For MgSiP2 (I-42d), where does the uniaxial stress hit 1.0 GPa, to within 0.2 GPa, as we vary the strain along [110] under uniaxial stress? We find out with BLYP in VASP. Keep in mind, though, that runs are possible at -2, -1, +1 and +2 % and nowhere in between.

The first run is at +2 %, and it comes out at 1.7 GPa. What we have so far is too high. Physics helps here: more stretching needs more tensile stress. Following that, the next setting is -1 %, and it gives -0.9 GPa. Drawing a straight line through the last two points puts the target near +1.2 %, so we go to +1 %, the closest available setting, and get 0.9 GPa. That result is within the tolerance, and the search ends.